Goal: the biaxial strain in the (100) plane at which the volume per atom of Zr3S4 (Cmmm) reaches 19.41 Å³, within 0.06 Å³. Calculations with PBE in VASP answer this. Calculations can be run at -3, -1.5, 0, +1.5 and +3 % and at no other settings.

The first result, at +1.5 %, is 20.00 Å³. So far the result is too high, and stretching a crystal usually gives it more volume. The search therefore moves to -1.5 %, giving 19.38 Å³. That lies within tolerance of the target of 19.41 Å³. The search ends after two runs. Between the runs, linear interpolation places exactly 19.41 Å³ at about -1.35 %.